Which of 11 crystals that contain tellurium reaches a transverse speed of sound of 1.777 km/s, within 0.040 km/s? We answer this with PET-MAD-S 1.6 in UPET, calculating one candidate at a time.

The following table lists the volume per atom for each candidate, taken from earlier calculations.

```
candidate        structure  volume per atom (Å³)
HfRuTe        half-Heusler                20.530
Hg5TeS4              I-4m2                27.836
MgHgTeSe               R3m                31.115
Zn3Cd3Te5Se           P3m1                30.779
Al2GaAu3Te6             Cm                30.733
Zn3SnTe4             Pm-3m                25.676
ZnGeTe2               R-3m                24.969
Cd3PtTeSe3          P4/mmm                22.791
Ag2SnTe2Se          Cmc2_1                31.667
Be5TeS4              I-4m2                15.889
Cd2Hg6Te6SeS           R3m                33.424
```

Earlier results for crystals that contain tellurium show that those with a larger volume per atom mostly have a lower transverse speed of sound. This guides the choice among the candidates.

Cd2Hg6Te6SeS comes first and gives a transverse speed of sound of 1.277 km/s.

To raise the value, the next candidate is Zn3Cd3Te5Se, with a smaller volume per atom of 30.779 Å³. It gives 1.768 km/s.

This is the crystal the search looks for, so the search stops.